## Which biaxial strain in the (001) plane gives the target density in Nb2NiPt (P2/m)

For Nb2NiPt (P2/m), the density is to be brought to 12.276 g/cm³ within 0.020 g/cm³ by choosing the biaxial strain in the (001) plane. Runs use PBEsol in VASP. Runs are possible only at -0.75, 0, +0.75 and +1.5 %.

A first run is made at 0 %. It gives 12.232 g/cm³. -0.75 % is tried next because the value so far is too low and stretching a crystal usually lowers its density. The result is 12.342 g/cm³. The results for -0.75 % and 0 % lie on either side of 12.276 g/cm³. These are adjacent settings, so there is nothing left to try, and neither is within the tolerance. Of the two, 0 % comes closer with 12.232 g/cm³. Interpolating linearly gives about -0.30 % for the target.